TaWN2 (Pmm2): in-plane stress against biaxial strain in the (100) plane

The workflow varies the biaxial strain in the (100) plane for TaWN2 (Pmm2). It stops when the calculated in-plane stress is within 2.0 GPa of −22.1 GPa. All runs use PET-OMat-S in UPET. Only the settings -3, -1.5, +1.5 and +3 % are available for runs.

The starting setting is +1.5 %. The calculated value there is 10.2 GPa.

The value so far is too high. Since more stretching needs more tensile stress, the next setting is taken from the side this points to. That setting is −3 %. It gives −21.7 GPa. The result is close enough to the target. The search finishes after two runs.